We wanted to find the pressure at which ScInW2O8 (P-3m1) had a band gap of 2.324 eV, give or take 0.060 eV. For that we ran LDA in VASP. Before any of this, the crystal structures had been relaxed with r2SCAN. Only the settings 0, 2, 4, 6 and 8 GPa are admissible for the calculations.

The first run, at 8 GPa, gave 2.108 eV.

That first run, at the outermost setting, gave a value that was too low. Nothing lay past it, so we went the other way to 6 GPa, and the result was 2.321 eV. This was close enough to 2.324 eV, so no further runs were needed.